Screening crystals that contain zirconium for a crystal with a given band gap

Among 12 crystals that contain zirconium, we look for a band gap of 3.7 eV, within 0.1 eV, by computing one candidate at a time with PBEsol in FLEUR MaX-R8.1. A preceding relaxation with HSE06 provides the crystal structures used here. For every candidate, the mean atomic mass is already known and appears in the table below.

```
candidate           mean atomic mass (u)
ZrSiO4 (I4_1/amd)                     31
Ba2ZrO4 (I4/mmm)                      61
ZrS2 (Fd-3m)                          52
Ca2ZrO4 (I4/mmm)                      34
SrZrN2 (R-3m)                         52
ZrPb2O4 (I4/mmm)                      81
ZrO2 (P2_1/c)                         41
SrZrO3 (R-3c)                         45
ZrTiNi2Ge2 (P-4m2)                    67
Zr2HfSiC4 (P3m1)                      55
ZrNiO3 (R-3)                          40
ZrCdO3 (R-3)                          50
```

The choice of candidates follows a trend seen in earlier results for crystals that contain zirconium. In these, a higher mean atomic mass usually comes with a smaller band gap. We start with ZrCdO3 and obtain a band gap of 3.1 eV. Since the result is too low, the next candidate has a lower mean atomic mass. SrZrO3 (45 u) gives 3.7 eV. This crystal fulfils the criterion, which concludes the search.